Which biaxial strain in the plane normal to [001] gives ZnSe (zinc blende) a volume per atom of 21.29 Å³? We accept results within 0.02 Å³. The calculations use the unnamed code with LDA. The choice is limited to -2.5, -1.5, -1 and 0 %. A run at a setting in between is not possible.

We start at -1 %. The result is 21.39 Å³.

The last run gives a value that is too high. The next setting follows from the fact that stretching a crystal usually gives it more volume. It is -1.5 %, and it gives 21.30 Å³. It is within the tolerance. So two runs were enough to reach the target.